The question is which of 14 crystals of space group P-3m1 has a transverse speed of sound of 3.041 km/s, within 0.100 km/s. We calculate the transverse speed of sound one candidate at a time with PET-OMat-S in UPET. Earlier calculations give the following volume per atom for each candidate.

| candidate | volume per atom (Å³) |
|---|---|
| FeNiTe2 | 17.776 |
| ZrTa5C6 | 11.486 |
| FeNi2Pt | 12.537 |
| Ni3Au5Sn8 | 21.033 |
| SrCa2As2 | 31.074 |
| VMnP2 | 12.772 |
| TiAlWC | 13.743 |
| NbMnSb2 | 20.957 |
| ZrTiC2 | 11.646 |
| Ti2Nb4C3 | 13.966 |
| Ba3SeS2 | 34.852 |
| Al3Co2 | 13.664 |
| NiCuRu4 | 13.224 |
| TiMoN2 | 9.917 |

Among crystals of space group P-3m1, those with a larger volume per atom mostly have a lower transverse speed of sound, judging by earlier results. That shapes which candidate we try.

The first candidate is TiMoN2, and its transverse speed of sound comes out at 5.033 km/s.

That is too high, so we move to a crystal with a larger volume per atom: Ni3Au5Sn8, at 21.033 Å³. It gives 1.622 km/s.

From the last two runs, a linear estimate suggests a volume per atom near 16.409 Å³. FeNiTe2 is closest among the rest at 17.776 Å³, and it comes out at 2.261 km/s.

A linear estimate from the last two points lands at about 13.800 Å³ for volume per atom. The closest remaining candidate is TiAlWC (13.743 Å³), which gives 3.650 km/s.

Linear estimate from the last two results: a volume per atom of about 15.511 Å³. Among the candidates left, Ti2Nb4C3 is closest (13.966 Å³) and gives 3.041 km/s.

This crystal fits the requirement, which wraps up the search after five runs.